### Dependence of the lattice parameter a of Fe2Ni5Ir (I4/mmm) on pressure

The aim is to find the pressure at which the lattice parameter a of Fe2Ni5Ir (I4/mmm) reaches 5.05 Å, within 0.01 Å. This is determined with PBE calculations in Quantum ESPRESSO. Runs are available at 0, 4, 8 and 16 GPa and at no intermediate or further settings.

The first calculation is done at 0 GPa and gives 5.08 Å.

It is known that pressure usually shortens the lattice parameters. With the current value too high, this points to 4 GPa as the next setting. The run gave 5.05 Å. The result is within the tolerance, which ends the search. In total, two runs were needed.